How to screen crystals that contain tantalum for a target volume per atom

Using PET-OMat-S in UPET, we will calculate the volume per atom of 8 crystals that contain tantalum one by one until we find one at 15.89 Å³, allowing a deviation of 0.20 Å³.

We already know the mean atomic mass of all candidates. It is listed below.

| candidate | structure | mean atomic mass (u) |
|---|---|---|
| TaCo3Ni3Mo | Pm | 79 |
| TaNb2N3 | P2/m | 68 |
| Ta3SiC2 | P6_3/mmc | 99 |
| Ta2VMoO8 | Cm | 53 |
| Ta2B | Pbcn | 124 |
| Ta2CoCuSn2 | P3m1 | 120 |
| TaMo4 | R-3m | 113 |
| HfTa | P-3m1 | 180 |

Here a trend helps: among crystals that contain tantalum, a higher mean atomic mass mostly goes with a larger volume per atom, according to earlier results. This guides which candidate to try next.

First on the list is Ta3SiC2, which gives a volume per atom of 12.92 Å³.

Because the result is too low, we choose Ta2B, whose mean atomic mass of 124 u is higher. Its result is 14.90 Å³.

That falls short, so the next candidate is HfTa, with a higher mean atomic mass of 180 u. Its result is 20.31 Å³.

After three runs, it is time to take stock. The rule behind the search, together with the results we have, places the wanted mean atomic mass between 124 u and 180 u. No candidate that is still untried lies in that range. Of everything computed, Ta2B came nearest, at 14.90 Å³.